At which biaxial strain in the (001) plane does the band gap of KLaTi2O6 (I-42m) come to 3.55 eV, within 0.02 eV? The search answers this with HSE06 calculations in the unnamed plane-wave code. A prior relaxation with PBEsol provided the structures for these calculations. Calculations are available only at -1.5, 0, +1.5 and +3 %.

A first calculation at -1.5 % yields 3.60 eV. A value that is too high came from the first run. That run used a setting at the end of the range. The remaining candidates all lie on one side. 0 % comes next. The result is 3.48 eV. The target is 3.55 eV. It lies between the results of -1.5 % and 0 %, which are next to each other. Neither is close enough. The best available setting is -1.5 %, giving 3.60 eV. Interpolating between the two gives about -0.9 %.